Calculations with PBE in CP2K are used to find the pressure at which Ba2SrTi3O9 (Cmmm) has a lattice parameter c of 3.94 Å, within 0.01 Å. Only the settings 0, 5, 10 and 20 GPa are available for runs.

The first run, at 0 GPa, gives 4.01 Å.

Because pressure usually shortens the lattice parameters, and the value so far is too high, the search was moved to 10 GPa. A value of 3.94 Å was found.

The result is close enough to 3.94 Å, so the search is ended. In total, two runs were made.